The share of Nb replaced by Ta at which Nb4CN (P2_1/m) attains a lattice parameter b of 3.106 Å, within 0.001 Å, is sought through calculations with r2SCAN in the unnamed plane-wave code. The runs are restricted to 0, 12.5, 62.5, 87.5 and 100 %.

The first run, at 0 %, gives 3.127 Å.

With the first run at the end of the range already too high, the remaining candidates lie on one side. Of these, 62.5 % comes next and gives 3.107 Å. This meets the target within the tolerance and concludes the search.